The question addressed here was at which uniaxial strain along z the shortest interatomic distance of Cu2ZnSnS4 (I-4) would equal 2.254 Å to within 0.001 Å. It was answered with PBEsol calculations in the unnamed plane-wave code. The grid of settings comprised -3, -2.25, -1.5, -0.75 and 0 % only.

At 0 %, the initial calculation yielded 2.271 Å.

Because stretching a crystal usually moves its atoms apart, and the result up to that point was too high, -0.75 % was chosen next. It gave 2.265 Å.

According to a linear estimate based on the last two runs, the target lay at about -2.13 %. The next run was therefore made at -2.25 %, giving 2.254 Å.

This lay close enough to the target of 2.254 Å, and the search stopped after three runs.